Aim of this series: the share of S replaced by Te giving WMo3Se3S5 (Pm) an effective hole mass of 0.851 mₑ within 0.030 mₑ, found from runs with rev-vdW-DF2 in CP2K. We could run the calculations at 0, 20, 60, 80 and 100 %, and at no other settings.

Run 1 was made at 100 % and gave 1.448 mₑ. The result of the first run, made at an end of the range of settings, was too high. That left only the settings on one side. 80 % was tried next and gave 1.399 mₑ. Since the last step had not gone far enough, the next run went further, to 60 %, and gave 1.149 mₑ. A straight line through the last two runs reached the target at about 36 %. The nearest available setting was 20 %, which gave 0.973 mₑ. The change went toward the target but did not reach it. A run further on, at 0 %, gave 0.854 mₑ. This result was close enough to the target of 0.851 mₑ, within the tolerance, and the search was finished.